The question here is which of 12 crystals of three elements has a density of 2.80 g/cm³, to within 0.20 g/cm³. I calculated the density of the candidates one after another with PBEsol+U, using the unnamed plane-wave code.

For all candidates the mean atomic mass is available beforehand. I list it in the following table.

| candidate | structure | mean atomic mass (u) |
|---|---|---|
| RbScO2 | P6_3/mmc | 41 |
| Na3CuI4 | R-3m | 80 |
| ZrHf3O8 | I-42m | 63 |
| HfSiO4 | F-43m | 45 |
| MgZnSe2 | P3m1 | 62 |
| HfTiO4 | I4_1/a | 48 |
| ZrTi3O8 | C222 | 30 |
| LiScO2 | P6_3/mmc | 21 |
| CdZnS2 | R3m | 60 |
| PrYH6 | P4/mmm | 29 |
| HfTiO4 | P4/mmm | 48 |
| TiSiO4 | Cmmm | 23 |

Earlier results for crystals of three elements show that those with a higher mean atomic mass mostly have a higher density. I used this trend to guide the choice of candidates.

1. I started the search with ZrHf3O8, whose density came out as 9.50 g/cm³.
2. Since the result is above the target, the next candidate was LiScO2, with a lower mean atomic mass of 21 u. This gave 2.83 g/cm³.

This crystal is therefore the one I was looking for.